The aim is to establish, by rev-vdW-DF2 calculations in VASP, the biaxial strain in the (0001) plane at which the effective hole mass of W3MoSe7S (P3m1) equals 1.039 mₑ to within 0.010 mₑ. The settings that can be calculated are -1, 0, +1 and +2 %. Values in between cannot be run.

At +2 % the result is 0.880 mₑ. The initial run was made at a limit of the range, and its value is below the target. With only one side left to explore, the next run is +1 %. The result is 0.941 mₑ.

The last two runs, joined by a straight line, point to about -0.6 %. The run at -1 %, the nearest available, gives 1.142 mₑ. A straight line through the last two runs reaches the target at about 0.0 %. The nearest available setting is 0 %, which gives 1.035 mₑ. This is within tolerance of the target, so the search ends after four runs.

A complete record of the runs, in order of execution, is given in the table below.

| strain (%) | hole mass (mₑ) |
|---|---|
| 2 | 0.880 |
| 1 | 0.941 |
| -1 | 1.142 |
| 0 | 1.035 |